The aim of this part of the work was to locate the pressure for which the band gap of MgAl2O4 (spinel) equals 7.216 eV within a tolerance of 0.010 eV. The calculations were carried out with HSE06@PBE in GPAW 26.7.0. The structures entering the calculations were taken from an earlier relaxation with PBEsol. Since runs are possible only at 0, 1.5, 3 and 4.5 GPa, the answer is restricted to these values.

We began at 1.5 GPa, where the calculation yields 7.144 eV.

This value is too low, and since a single run does not show in which direction to proceed, a second calculation was performed at 3 GPa, giving 7.223 eV.

The result is thus within the tolerance, and the search concluded after two runs in total.

Interpolation between the existing runs indicates that exactly 7.216 eV corresponds to a setting of about 2.87 GPa.